Formation energy among crystals that contain gallium

Using rev-vdW-DF2 in CP2K, the formation energy of 13 crystals that contain gallium is calculated one candidate at a time until one lies within 0.030 eV/atom of -0.785 eV/atom. The following table gives each candidate with its mean nearest-neighbour distance, taken from earlier calculations.

```
candidate           mean nearest-neighbour distance (Å)
GaGe2SbTe5 (P3m1)                                  2.96
Nb3AlGa2N8 (Pm)                                    1.93
Al2GaInN4 (P-42m)                                  1.96
NbGaTe2Se2 (P-6m2)                                 2.74
TiNbGa2 (Pmmm)                                     2.80
GaPt2 (P-62m)                                      2.65
GaGe2BiTe5 (R3m)                                   2.93
ScGaN2 (P3m1)                                      2.01
AlGaIn2Te4 (P3m1)                                  2.73
GaB3Sb4 (Amm2)                                     2.35
GaAlN2 (R-3m)                                      2.07
AlGaSbAs (R3m)                                     2.54
GaIn2BAs4 (I-4)                                    2.31
```

For crystals that contain gallium, earlier results indicate that the formation energy is mostly higher where the mean nearest-neighbour distance is larger. The choice of candidates follows this. The search begins with Al2GaInN4. Its formation energy is -0.861 eV/atom. The result falls short of the target. The next candidate therefore has a larger mean nearest-neighbour distance: ScGaN2 (2.01 Å), which gives -1.133 eV/atom. Against the rule of thumb, the value for ScGaN2 departs from the target. The mean nearest-neighbour distance is therefore only a partial guide, and the search continues. Being below the target, this calls for a larger mean nearest-neighbour distance. GaB3Sb4, at 2.35 Å, gives 0.430 eV/atom. A straight line through the last two results puts the target at a mean nearest-neighbour distance of about 2.09 Å. Of the remaining candidates, GaAlN2 comes nearest (2.07 Å) and gives -0.766 eV/atom. This crystal meets the target of -0.785 eV/atom within the tolerance, and the search stops.